One candidate at a time, the defect formation energy of 11 niobium vacancies in crystals that contain nitrogen is calculated with PET-OMat-S in UPET until one comes to 4.41 eV within 0.08 eV.

Below is the outward shift of the neighbours of each candidate, taken from earlier calculations.

```
candidate   crystal structure                                              defect  mean outward shift of neighbours (Å)
Hf3TaNb2N6               P3m1          Nb vacancy (site 2 of 2), cell of 47 atoms                                  0.06
Nb3CN2                    R32                        Nb vacancy, cell of 23 atoms                                  0.14
TiNb4CN4                 C2/m  Nb vacancy (next to 2 C and 4 N), cell of 29 atoms                                  0.02
Ta2NbN3                   P-6                        Nb vacancy, cell of 35 atoms                                  0.07
HfTaNb4N6                Amm2          Nb vacancy (site 1 of 4), cell of 23 atoms                                  0.08
ZrNb2CN2               I4/mmm                        Nb vacancy, cell of 29 atoms                                  0.07
Ti2NbCN2                 P3m1                        Nb vacancy, cell of 23 atoms                                  0.03
TaNbN                    P3m1                        Nb vacancy, cell of 26 atoms                                  0.01
TiNbCN                    R3m                        Nb vacancy, cell of 27 atoms                                  0.02
TaNbCN                   Amm2          Nb vacancy (site 1 of 3), cell of 23 atoms                                  0.00
Nb2VCN2                I4/mmm                        Nb vacancy, cell of 29 atoms                                  0.01
```

Earlier results for niobium vacancies in crystals that contain nitrogen show that those with a larger outward shift of the neighbours mostly have a higher defect formation energy, which guides the choice.

1. Starting with the Nb vacancy in HfTaNb4N6, the calculated defect formation energy is 2.27 eV.
2. As the value is below the target, the Nb vacancy in Nb3CN2 is chosen next for its larger outward shift of the neighbours of 0.14 Å. It yields 4.46 eV.

That matches the target of 4.41 eV within the tolerance, so this is the crystal looked for, found after two runs.